# Reaching a wanted density in LuOs2 (P6_3/mmc) by adjusting the share of Lu replaced by Sc

The question for LuOs2 (P6_3/mmc) is this: at which share of Lu replaced by Sc does its density come to 14.10 g/cm³, within 0.20 g/cm³? Calculations with PET-OMat-S in UPET 0.3.1 will tell us. Here the choice is limited: a run can be performed at 0, 25, 50, 75 and 100 %, and at no other setting.

The search opens with a run at 50 %, which gives 15.75 g/cm³.
That lies above the target. With only one run we do not yet know which way to move, so we add a run at 100 %, which yields 13.98 g/cm³.
The result therefore lies close enough to the target of 14.10 g/cm³, and we stop after two runs.